### Looking through crystals of space group P6_422 for a target formation energy

Using PET-MAD-S 1.6 in UPET 0.3.1, we search 8 crystals of space group P6_422 for one with a formation energy of -0.130 eV/atom, allowing a deviation of 0.030 eV/atom. Candidates are calculated one at a time.

The table below collects the mean nearest-neighbour distance of the candidates, taken from earlier calculations.

```
candidate  mean nearest-neighbour distance (Å)
TaIr2                                    2.689
TaSi2                                    2.566
VSi2                                     2.465
TaRu2                                    2.629
TaAl2                                    2.717
ZnTe                                     2.693
NbCu2                                    2.574
TaAg2                                    2.803
```

We can narrow the search with a trend seen in earlier results for crystals of space group P6_422: those with a larger mean nearest-neighbour distance mostly also have a higher formation energy.

The first candidate is VSi2, with a formation energy of -0.462 eV/atom. Since the result is below the target, we look for a larger mean nearest-neighbour distance. TaSi2, at 2.566 Å, gives -0.460 eV/atom. Too low. The next choice is TaRu2, with a larger mean nearest-neighbour distance of 2.629 Å, and it yields -0.133 eV/atom. This crystal is the one we were looking for, so the search ends after three runs.